Goal: find the pressure at which Ge2SnSe3 (C2/m) has a density of 6.0 g/cm³, within 0.1 g/cm³. We use PET-OMat-S calculations in UPET 0.3.1. The data set covers 0, 1.5, 3 and 6 GPa and no other settings.

The first run, at 0 GPa, gives 5.7 g/cm³.
The last value was too low. It is known that pressure raises the density. The next run therefore uses 1.5 GPa, and the result is 5.8 g/cm³.
Moving further in the same direction, we run at 3 GPa. This gives 6.0 g/cm³.
The target is met within the tolerance. The search ends after three runs.